**Searching among crystals with the cubic perovskite structure for a prescribed band gap**

To identify which of 12 crystals with the cubic perovskite structure reaches a band gap of 1.98 eV within 0.10 eV, the band gap is calculated candidate by candidate with PBEsol0 as implemented in VASP. The calculations were carried out on structures that had already been relaxed with PBE.

The mean atomic mass is already known for each candidate and is listed in the following table.

| candidate | mean atomic mass (u) |
|---|---|
| PbTiO3 | 61 |
| KMnF3 | 30 |
| NaMnF3 | 27 |
| SrTiO3 | 37 |
| KNbO3 | 36 |
| BaTiO3 | 47 |
| CsPbBr3 | 116 |
| CaSnO3 | 41 |
| CsSnBr3 | 98 |
| CsMnF3 | 49 |
| SnPbO3 | 75 |
| CsGeBr3 | 89 |

Earlier results for crystals with the cubic perovskite structure show that those with a higher mean atomic mass mostly have a smaller band gap. This trend was used to guide the choice of candidates.

For CaSnO3, the first crystal calculated, the band gap comes out as 3.72 eV. This result is too high, so a crystal with a higher mean atomic mass is taken next: CsSnBr3, with a mean atomic mass of 98 u. It gives 1.95 eV. The target of 1.98 eV is reached within the tolerance, and the search was completed after two runs with this crystal.